### Search for a given mean nearest-neighbour distance among crystals with the rock-salt structure that contain selenium

The aim is to identify, among 13 crystals with the rock-salt structure that contain selenium, a crystal whose mean nearest-neighbour distance is 2.7965 Å within 0.0100 Å. Calculations with MACE-MPA-0 in MACE 0.3.16 are performed on one candidate at a time.

The mean atomic mass of each candidate is already known and is listed in the following table.

```
candidate  mean atomic mass (u)
CaSe                      59.52
LaSe                     108.94
YSe                       83.94
InSe                      96.90
TbSe                     118.95
SnSe                      98.84
ScSe                      61.96
BeSe                      43.99
GeSe                      75.80
SrSe                      83.30
AsSe                      76.95
CdSe                      95.69
MgSe                      51.64
```

Among crystals with the rock-salt structure that contain selenium, previous calculations indicate that a higher mean atomic mass generally accompanies a larger mean nearest-neighbour distance. The search is directed accordingly. The first calculation concerns CdSe and yields a mean nearest-neighbour distance of 2.8711 Å. Since the value exceeds the target, the search turns to a crystal with a lower mean atomic mass, namely YSe (83.94 u). The result is 2.8882 Å. The result for YSe moved away from the target, contrary to the rule of thumb, which shows that the mean atomic mass does not determine the outcome alone. The search continues nonetheless. As the result is too high, AsSe is chosen next, its mean atomic mass of 76.95 u being lower. It produces 2.8010 Å. The value lies within the tolerance of the target, and the crystal sought has been identified after three runs.